We want a crystal with an ionisation energy of 10.233 eV, to within 0.200 eV, from a list of 11 films with (100) faces. The calculations, with PBE0@PBE in GPAW, go one candidate at a time. The crystal structures used here had been relaxed beforehand with a different method, PBE.

Here is the band gap for each candidate, as found in earlier calculations.

```
candidate         crystal structure                   film  band gap (eV)
CaCdF4(100)                    Pmmn                  5.8 Å          6.500
SiGe(100)                      C2/m       11.9 Å, H-capped          2.237
YTeF(100)                    P4/nmm                  6.1 Å          2.759
SiGeN2O(100)                   P2_1                  9.7 Å          4.995
AlGaWO6(100)                P-42_1m                  6.9 Å          4.628
Li2CN2(100)                  I4/mmm                  3.7 Å          5.267
Al3Ga2As2P3(100)               Imm2                  7.9 Å          2.631
AlGaO3(100)                    C2/m                 11.8 Å          5.485
HfO2(100)                    Pca2_1                  7.9 Å          6.618
SiO2(100)                    rutile                 12.7 Å          7.275
Sn3S2O4(100)                      –  7 Å, S at the surface          1.773
```

The choice of candidates is guided by what earlier results show for films with (100) faces: a larger band gap usually comes with a higher ionisation energy.

For AlGaO3(100), tried first, the ionisation energy is 8.572 eV.

The result is below the target. Turning to a crystal with a larger band gap, we pick HfO2(100) (6.618 eV) and get 8.709 eV.

Since the value falls short, the search moves to SiO2(100), whose band gap of 7.275 eV is larger. It gives 10.347 eV.

This result is within the tolerance, and so this crystal is the answer to the search.